Here we want to know what biaxial strain in the (0001) plane brings the density of RbScO2 (P6_3/mmc) to 4.62 g/cm³, within a tolerance of 0.02 g/cm³. Each step is a calculation with r2SCAN using the unnamed code. Before you choose, check which settings are available. The calculations exist only for -4.5, -3, -1.5 and 0 %.

At −4.5 %, the first run comes out at 4.98 g/cm³.

So far the value is too high. Since stretching a crystal usually lowers its density, the next setting should lie on the side this points to, so we try −1.5 %. It gives 4.73 g/cm³.

Next, we draw a straight line through the last two points. It meets the target near −0.2 %, so we run at 0 %, the closest setting, and get 4.61 g/cm³.

That is within the tolerance of the target, so the search is finished.

The table below lists every run described above, in the order in which it was made.

\begin{tabular}{lr}
\hline
strain (\%) & density (g/cm³) \\
\hline
-4.5 & 4.98 \\
-1.5 & 4.73 \\
0 & 4.61 \\
\hline
\end{tabular}